We have 11 crystals that contain cadmium and want one with a minimum direct gap of 1.986 eV, allowing 0.100 eV. Calculations with r2SCAN in the unnamed code are made for one candidate at a time. We did not relax the structures with the same method: that step had already been done with PBE.

The following table gives the mean atomic mass of all candidates, known before the search begins.

```
candidate,mean atomic mass (u)
Zn2In2CdO6 (R3m),51.71
CdAs (Pbca),93.67
Zn4CdGeO6 (Cm),45.21
BaCaCd4Sb4 (P2/m),111.41
Mg2ZnCdO4 (Amm2),36.30
Cd6TeSe2S3 (P31m),88.02
ZnCd4Te5 (Imm2),115.30
MgCd3O4 (Cm),53.19
Mg3CdGe4O8 (Pm),37.74
V2Cd2O7 (C2/m),39.88
CsLiCdF4 (P4/mmm),46.89
```

Earlier results for crystals that contain cadmium show that those with a higher mean atomic mass mostly have a smaller minimum direct gap. We use this to guide the choice.

Our first candidate, ZnCd4Te5, has a minimum direct gap of 1.126 eV. The value lies below the target. Moving to a lower mean atomic mass, we calculate CdAs, whose mean atomic mass is 93.67 u, and get 0.547 eV. Here the rule of thumb fails: the result for CdAs moved away from the target. The mean atomic mass alone does not fix the outcome, and we keep searching. We fall short of the target, so the next candidate is Zn2In2CdO6, with a lower mean atomic mass of 51.71 u. Its result is 0.803 eV. The result is below the target. We therefore try Mg2ZnCdO4, with a lower mean atomic mass of 36.30 u, and obtain 1.981 eV. This value is within the tolerance, so this crystal is the one we wanted.